Mn2NiAuSb2 (R3m): setting the in-plane stress by biaxial strain in the (0001) plane

At which biaxial strain in the (0001) plane does Mn2NiAuSb2 (R3m) reach an in-plane stress of -0.7 GPa, to within 0.1 GPa? This is settled by PBE calculations run in VASP 6.6.1. Runs can be done at -1, -0.5, +0.5 and +1 % only.

At +0.5 %, the first calculation returns 0.7 GPa. Because more stretching needs more tensile stress, a value that is too high means stepping toward -0.5 %. Result: -0.7 GPa. This meets the tolerance. Search finished.